## The band gap of Al5GaN6 (P31m) versus the biaxial strain in the (10-10) plane, and where it meets the target

Here the goal is a band gap of 5.669 eV for Al5GaN6 (P31m), within 0.020 eV, and the setting to vary is biaxial strain in the (10-10) plane. All runs use G0W0@PBEsol in VASP 6.6.1. All calculations start from structures already relaxed with LDA. The available runs are at -1, 0, +1 and +2 %, and computing at any other setting was not possible.

I began at 0 % and got 5.497 eV. To see which way to go from a value that is too low, a second run at +2 % is needed. It gives 5.240 eV. Drawing a straight line through the last two points puts the target near -1.3 %. At -1 %, the closest setting available, the result is 5.675 eV. With that, the target is met within tolerance and no further runs are needed.

If you want to check the numbers, every run is in the table below, in the order of the steps above.

| strain (%) | band gap (eV) |
|---|---|
| 0 | 5.497 |
| 2 | 5.240 |
| -1 | 5.675 |